**Selection of a crystal with a target ionisation energy from films that contain germanium**

The target is an ionisation energy of 4.27 eV, within 0.09 eV, among 13 films that contain germanium. The ionisation energy is obtained for one candidate at a time from PBEsol calculations in GPAW 26.7.0.

The table below gives, for each candidate, the band gap from earlier calculations.

```
candidate         crystal structure                     film  band gap (eV)
Si3Ge2C(100)                  I-4m2          7.3 Å, H-capped           0.35
Si2GeC(100)                  Pmn2_1                    9.9 Å           0.35
Mg3Ge2O5(001)                     –  10 Å, Ge at the surface           1.88
Ge2TeS(010)                      Cm                   11.9 Å           0.67
Ge2Sn(100)                     C2/m         12.6 Å, H-capped           0.21
SiGe4(100)                     C2/m         11.5 Å, H-capped           0.91
SiGe3(11-20)                   P3m1         11.8 Å, H-capped           0.85
Cd3HgGe4N8(010)                   –  14 Å, Hg at the surface           0.99
GeSe2(010)                     Fdd2                   15.7 Å           1.32
GeS2(110)                     I-42d                   11.8 Å           2.02
GeSnPb3C3(11-20)               P3m1                    3.9 Å           0.70
SiGe5C2(11-20)                 P3m1                    7.2 Å           0.33
HfGeO4(100)                   I-4m2                    7.7 Å           2.75
```

Among films that contain germanium, a larger band gap has mostly gone with a higher ionisation energy in earlier results, and the search makes use of this.

1. For SiGe3(11-20), the first candidate, the calculated ionisation energy is 4.38 eV.
2. The result lies above the target. Moving to a smaller band gap, the next candidate is GeSnPb3C3(11-20), at 0.70 eV, and it gives 4.78 eV.
3. The value obtained for GeSnPb3C3(11-20) departs from the target rather than approaching it. This shows that the band gap is not the only relevant factor, and further candidates are considered. Since the value is too high, a candidate with a smaller band gap follows, namely Ge2Sn(100) with 0.21 eV. The calculation gives 4.29 eV.

This candidate meets the target of 4.27 eV: Ge2Sn(100) gives 4.29 eV. The search required three runs.